The question is which pressure brings the mean nearest-neighbour distance of TiSnPbC (Pmm2) to 2.271 Å, within 0.001 Å. Calculations with PBE+D3(BJ) in the unnamed plane-wave code answer it. The available settings are 0, 1, 2 and 3 GPa. No others can be run.

The first run, at 1 GPa, gives 2.262 Å.

So far the result is too low. Since pressure usually brings the atoms closer together, the next setting is 0 GPa. It gave 2.271 Å.

This matches the target within the tolerance. The search ends here.